# Selecting crystals of space group Immm by formation energy

Calculations with PBE in VASP 6.6.1, done one candidate at a time, are used to find which of 8 crystals of space group Immm has a formation energy of -0.40 eV/atom within 0.05 eV/atom.

The table lists the candidates with their known mean atomic masses.

| candidate | mean atomic mass (u) |
|---|---|
| Sc3Fe4Si4 | 42.8 |
| Hf2NbN3 | 82.0 |
| Lu6GaNi2 | 137.4 |
| Zr2NbN3 | 52.9 |
| Tm3Ga8Co3 | 88.7 |
| CuPb2O3 | 87.7 |
| Cs2HfAsP | 110.0 |
| BiSbTe3 | 142.7 |

Among crystals of space group Immm, a higher mean atomic mass has mostly gone with a higher formation energy in earlier results, and the search uses this to choose.

A first calculation, for CuPb2O3, yields -0.83 eV/atom. With the result too low, Lu6GaNi2 is chosen for its higher mean atomic mass of 137.4 u. It returns -0.41 eV/atom. This crystal matches the target of -0.40 eV/atom and is the one that was looked for. The search ends after two runs.